Finding the biaxial strain in the (001) plane that gives FeCoNi (Imm2) a chosen volume per atom

For FeCoNi (Imm2), the volume per atom should reach 11.57 Å³, within 0.02 Å³. The task is to find the biaxial strain in the (001) plane at which this happens. Each run is a MACE-MPA-0 calculation in MACE. The calculations can only be done at 0, +1, +2 and +3 %.

The first run, at 0 %, gives 11.27 Å³. So far the result is too low. Since stretching a crystal usually gives it more volume, the next setting should be +2 %. The run with +2 % gives 11.57 Å³. This value is close enough to 11.57 Å³. No further runs are needed.